Candidates with a given band gap from crystals of space group I4_1/a that contain oxygen

The target is a band gap of 4.24 eV, with a tolerance of 0.20 eV, among 13 crystals of space group I4_1/a that contain oxygen. Each candidate is calculated in turn with PBEsol in VASP.

The table below lists the formation energy of each candidate, taken from earlier calculations.

```
candidate  formation energy (eV/atom)
Li2Si2O5                       -2.618
ScAsO4                         -2.338
Na2Si2O5                       -2.524
HfTiO4                         -3.403
InAsO4                         -1.454
Mn2ZnO4                        -1.627
TaAlO4                         -2.992
RbTcO4                         -1.811
CeGeO4                         -2.624
BaWO4                          -2.701
AgReO4                         -1.200
YAsO4                          -2.479
CdNi2O4                        -0.912
```

Earlier results for crystals of space group I4_1/a that contain oxygen show that those with a higher formation energy mostly have a smaller band gap. This guides the choice of candidates.

The search begins with InAsO4, which gives 1.36 eV.

The result falls short of the target. Moving to a lower formation energy, the next candidate is BaWO4 (-2.701 eV/atom), which gives 4.61 eV.

By a linear estimate from the last two results, the target corresponds to a formation energy of about -2.559 eV/atom. Among those left, Na2Si2O5 is nearest with -2.524 eV/atom. It gives 4.06 eV.

With this result, the search has found its crystal.